At what strain along [001] under uniaxial stress does the mean nearest-neighbour distance of Al2GaInSb4 (Cm) come to 2.7153 Å, within 0.0004 Å? Calculations with PET-OMat-S in UPET 0.3.1 provide the answer. Only a fixed set of settings could be run, namely -1, -0.5, 0, +0.5 and +1 %.

A first run at -0.5 % resulted in 2.7087 Å. The last result was too low, and because stretching a crystal usually moves its atoms apart, the following run used 0 %. It returned 2.7114 Å. The last two runs, joined by a straight line, point to about +0.72 %. I therefore calculated at +0.5 % and obtained 2.7132 Å. A straight line through the last two runs reaches the target at about +1.08 %. The nearest available setting is +1 %, and it gave 2.7151 Å. This falls within the tolerance, and the search was complete.